Among 11 crystals that contain zinc, we seek one whose band gap is 1.6 eV, to within 0.1 eV. Runs in VASP 6.6.1 with optB88-vdW give the band gap candidate by candidate. A prior relaxation with PBE supplies the structures used here.

The following list shows the mean atomic mass, known for all candidates.

| candidate | structure | mean atomic mass (u) |
|---|---|---|
| MgZn2Cd2S5 | R3m | 54.0 |
| MgZnSeS | P3m1 | 50.2 |
| MgZnO2 | P3m1 | 30.4 |
| Zn2TeSe | Pmn2_1 | 84.3 |
| ZnCo4Pb | P-6m2 | 84.7 |
| Li2ZnSnS4 | I-4 | 40.8 |
| Ti2ZnSi | Pmmm | 47.3 |
| MnZn | CsCl type | 60.2 |
| ZnIr2Si2 | P-3m1 | 101.2 |
| ZnHgO2 | P3m1 | 74.5 |
| MgZnO2 | Cm | 30.4 |

In crystals that contain zinc, a higher mean atomic mass usually comes with a smaller band gap, according to earlier results. The search relies on this. The candidate ZnHgO2 goes first and gives 0.0 eV. That is too low, so the next candidate has a lower mean atomic mass: MgZnO2 (P3m1), at 30.4 u. It gives 1.8 eV. Since the value is too high, we choose Li2ZnSnS4, whose mean atomic mass is higher at 40.8 u. Its result is 2.1 eV. The rule of thumb fails for Li2ZnSnS4, whose result lies further from the target. Other factors than the mean atomic mass matter too. Since the value is too high, we choose MgZn2Cd2S5, whose mean atomic mass is higher at 54.0 u. Its result is 1.3 eV. The last two results, joined by a straight line, call for a mean atomic mass near 49.0 u. Among the candidates left, MgZnSeS at 50.2 u comes nearest and gives 1.6 eV. This crystal is the one the search looks for, and the search ends after five runs.